The aim is to find the biaxial strain in the (001) plane at which the density of Re3B (Cmcm) reaches 19.87 g/cm³, within 0.02 g/cm³. This is determined by calculations with LDA in VASP 6.6.1. The admissible settings for a run are limited to -2.25, -1.5, -0.75 and 0 %.

The search begins at -0.75 %, where the result is 19.60 g/cm³. At this stage the result was too low. It is known that stretching a crystal usually lowers its density. Accordingly, the search moved to -2.25 %, where the calculated value was 19.86 g/cm³. As this is within the tolerance of the target value, no further runs were made. The search required two runs.